# Determination of the strain along [100] under uniaxial stress that gives Cu4Au3PdSn4 (Amm2) a specified volume per atom

The aim is to determine at which strain along [100] under uniaxial stress the volume per atom of Cu4Au3PdSn4 (Amm2) reaches 17.239 Å³, within 0.008 Å³. This is addressed with calculations at the PBEsol level in VASP 6.6.1. Calculations are available only at -2.25, -1.5, -0.75 and 0 %.

Starting at 0 %, the calculation gives 17.349 Å³. Stretching a crystal usually gives it more volume, as is known. As the value so far is too high, the search continues with -0.75 %, which produces 17.291 Å³. A linear estimate from the last two runs places the target at about -1.42 %. The run is made at -1.5 %, the nearest available setting, and gives 17.236 Å³. The value is thus close enough to the target of 17.239 Å³, and the search concludes.